### Selection of a crystal with a given formation energy from crystals of four elements

It is to be determined which of 9 crystals of four elements reaches a formation energy of −1.6544 eV/atom, with a tolerance of 0.0800 eV/atom. The calculations are run one candidate at a time in VASP 6.6.1, with r2SCAN. The mean nearest-neighbour distance of each candidate, known from earlier calculations, is listed in the table below.

| candidate | mean nearest-neighbour distance (Å) |
|---|---|
| LaAl2BiO6 (R32) | 2.0116 |
| InCuSnBi (P3m1) | 2.7762 |
| SrGe2PbO6 (R-3m) | 2.0694 |
| Hf2Ti4C3N3 (Cm) | 2.1731 |
| CaMg2CdSe4 (Cm) | 2.6126 |
| SrTiRu2O6 (P4/mmm) | 2.0738 |
| Zn4SiGe3As8 (C2) | 2.3955 |
| Rb2ZnCoCl6 (P-3m1) | 2.6523 |
| AlCoCuW (P4mm) | 2.4634 |

For crystals of four elements, earlier results indicate that the formation energy is mostly higher when the mean nearest-neighbour distance is larger. This trend was applied when selecting candidates.

1. For Zn4SiGe3As8, the first candidate, a formation energy of −0.1976 eV/atom is calculated.
2. The value lies above the target, and a candidate with a smaller mean nearest-neighbour distance is taken: LaAl2BiO6 (2.0116 Å), which gives −2.9882 eV/atom.
3. The linear estimate from the last two results is a mean nearest-neighbour distance of about 2.1951 Å. The remaining candidate nearest to that is Hf2Ti4C3N3, at 2.1731 Å, and it gave −1.5555 eV/atom.
4. Following a straight line through the last two results, a mean nearest-neighbour distance of about 2.1620 Å should fit. SrTiRu2O6, with 2.0738 Å, is the nearest remaining and gives −1.6186 eV/atom.

With this, the sought crystal is found, and no further candidates were calculated.